### Choosing among crystals of two elements by their minimum optical phonon frequencies

Among 9 crystals of two elements, we look for one with a minimum optical phonon frequency within 4.0 cm⁻¹ of 65.3 cm⁻¹. Calculations with PET-OMat-S in UPET are run for one candidate at a time.

The table below lists the bulk modulus of every candidate, taken from earlier calculations.

| candidate | structure | bulk modulus (GPa) |
|---|---|---|
| Ni5Te8 | C2/m | 64.1 |
| PtP2 | C2/c | 125.7 |
| Co5Ir3 | Cmm2 | 165.6 |
| Mg5Ag3 | Amm2 | 50.6 |
| Ge4C | C2/m | 81.1 |
| CuIr | P4/mmm | 217.0 |
| SiPb3 | P6_3mc | 28.4 |
| NbMo2 | P-3m1 | 225.8 |
| ZrO2 | P4_2/nmc | 168.8 |

In crystals of two elements, as earlier results show, the minimum optical phonon frequency is mostly higher where the bulk modulus is higher. This points to which candidate to take. The search starts with CuIr, which gives 160.5 cm⁻¹. Too high. A lower bulk modulus should help, so the next candidate is Ge4C, with a bulk modulus of 81.1 GPa. It gives 64.2 cm⁻¹. This crystal meets the target of 65.3 cm⁻¹ within the tolerance, so it is the one we wanted.